Finding the thickness of a film with (11-20) faces at which Zn2Cd2SeS3 (R3m) reaches a target electron affinity

Target: an electron affinity of 3.94 eV for Zn2Cd2SeS3 (R3m), within 0.02 eV. Setting to vary: thickness of a film with (11-20) faces. Each value is calculated with r2SCAN in the unnamed plane-wave code. Runs are possible only at 4, 6, 8 and 10 Å.

At 4 Å, the first run gives 3.54 eV. As the first run was made at an end of the range and fell short, there is just one direction left to explore. Trying 8 Å gives 3.93 eV. This meets the target of 3.94 eV. The search took two runs.